I look for the biaxial strain in the (0001) plane that gives ZnCoAsBr (R3m) a mean nearest-neighbour distance of 2.316 Å, within 0.001 Å. Method: PBEsol, run in VASP. Runs are possible at -2.4, -1.2, 0, +1.2 and +2.4 % only.

I begin with 0 % and get 2.313 Å. I need to correct a value that is too low. Given that stretching a crystal usually moves its atoms apart, the setting to try is +1.2 %. It yields 2.317 Å. This is close enough to 2.316 Å. The search ends after two runs. An interpolation between runs puts 2.316 Å at about +0.90 %.